# Finding the share of Ti replaced by Nb that gives Ti2Rh (I4/mmm) a chosen lattice parameter c

For Ti2Rh (I4/mmm), we look for the share of Ti replaced by Nb at which the lattice parameter c comes to 9.7105 Å, within 0.0005 Å. Each run is a calculation with PBEsol in the unnamed code. Calculations are available only at the following settings: 0, 2.78, 5.56 and 10 %.

The search begins at 5.56 %, where the result is 9.7096 Å. The result is too low, but one run says nothing about the direction. A second run at 0 % gives 9.6837 Å.

Since the last step went the wrong way, we switch to the other side. At 10 % the result is 9.7119 Å. Since 5.56 % and 10 % are adjacent settings and their results bracket 9.7105 Å without either being close enough, no setting satisfies the target. The best we can do is 5.56 %, which gives 9.7096 Å. A straight line through the two results crosses the target near 7.3 %.